Using Quantum ESPRESSO and PBE, we search for the biaxial strain in the (001) plane at which HfTi3Si4 (Pm) reaches a volume per atom of 15.028 Å³ within 0.040 Å³. Calculations are available only at the following settings: -4.5, -3, -1.5 and 0 %.

To start, we try 0 %, which gives 15.528 Å³. So far the result is too high. We know that stretching a crystal usually gives it more volume. Following that, the next run uses -3 % and yields 15.025 Å³. That value lies close enough to the target of 15.028 Å³, and the search stops after two runs. An interpolated estimate for exactly 15.028 Å³ is about -2.98 %.